The goal was to identify which of 15 crystals of space group Cmme has a density of states near the Fermi level of 1.046 states/eV per atom to within 0.050 states/eV per atom. For this purpose, the density of states near the Fermi level was calculated with PBEsol in VASP 6.6.1, one candidate after another.

The table below lists the volume per atom of each candidate, as known from earlier calculations.

| candidate | volume per atom (Å³) |
|---|---|
| Al2CoCu | 12.1 |
| HfCoPdSi2 | 14.1 |
| Zn3AsP | 18.8 |
| WMo | 15.5 |
| Cd3BiAs | 27.4 |
| InAgO | 17.9 |
| HfCoNiSi2 | 13.1 |
| HfCoRuSi2 | 14.1 |
| AgMo | 16.0 |
| TiMo | 15.8 |
| InCuO | 17.0 |
| InAuO | 19.7 |
| Cd3SbAs | 27.4 |
| Fe2Ni | 10.8 |
| MnFe2 | 10.7 |

Earlier results for crystals of space group Cmme show that those with a larger volume per atom mostly have a lower density of states near the Fermi level, and this trend guided the choice among the candidates.

The initial calculation, for AgMo, gives 0.606 states/eV per atom.

As the value lies below the target, the search continued with MnFe2, which has a smaller volume per atom of 10.7 Å³ and gives 1.279 states/eV per atom.

A straight line through the last two results puts the target at a volume per atom of about 12.5 Å³. Of the candidates left, Al2CoCu comes nearest, with 12.1 Å³. It gives 0.116 states/eV per atom.

A straight line through the last two results puts the target at a volume per atom of about 11.0 Å³. Of those left, Fe2Ni comes nearest (10.8 Å³), and it gives 1.076 states/eV per atom.

This candidate is accordingly the crystal in question, which brought the search to an end.